Here is a search problem. Which of these 12 crystals of space group P2_1/m has a shear modulus of 45.8 GPa to within 3.0 GPa? We answer it with the unnamed plane-wave code at the PBEsol level, one candidate after another.

We start from the volume per atom of the candidates, which earlier calculations provide:

```
candidate,volume per atom (Å³)
Nb4CN,13.63
CsAg2ICl2,31.67
Bi4SeS5,24.76
SiSn2N4,14.41
CsAg2BrCl2,29.78
PdPtSi2,14.72
Si3P2N2,14.27
ZrInAgTe3,27.98
YCdBrO2,20.86
TiSnO3,14.15
Th2BrN2Cl,19.64
ZrHfSe4,22.38
```

For crystals of space group P2_1/m, earlier results show the volume per atom and the shear modulus mostly moving in opposite directions, so a larger volume per atom suggests a lower shear modulus. That guides our choice. First up is Si3P2N2, with a result of 60.5 GPa. Since the result exceeds the target, the next candidate has a larger volume per atom. This is Th2BrN2Cl (19.64 Å³), which gives 44.4 GPa. This crystal fits the target, and the search is done.